**The Fermi velocity of crystals of space group P6_3/mmc: a targeted search**

The question is which of 8 crystals of space group P6_3/mmc has a Fermi velocity of 13.80 ×10⁵ m/s, within 0.50 ×10⁵ m/s. We calculate the Fermi velocity for one candidate at a time, with r2SCAN in GPAW. The calculations used structures that had first been relaxed with PBEsol.

Each candidate is listed below with its mean atomic mass, which is known in advance.

| candidate | mean atomic mass (u) |
|---|---|
| FeSi | 42 |
| NiSi | 43 |
| AlSb | 74 |
| Au | 197 |
| Ag | 108 |
| Pd | 106 |
| CoSi | 44 |
| CuF | 41 |

Among crystals of space group P6_3/mmc, a higher mean atomic mass mostly goes with a higher Fermi velocity, as earlier results show. We use this to choose which candidate to calculate.

1. Run 1: FeSi, which gives 3.95 ×10⁵ m/s.
2. We are below the target and go to a higher mean atomic mass: the calculation for Pd, with a mean atomic mass of 106 u, yields 2.37 ×10⁵ m/s.
3. Pd does not follow the rule of thumb: its result lies further from the target. This shows that the mean atomic mass is not all that matters. The search continues. Since we are below the target, we move to a higher mean atomic mass. Au, at 197 u, gives 14.09 ×10⁵ m/s.

This value matches the target of 13.80 ×10⁵ m/s, so the crystal is the one sought, and we stop here.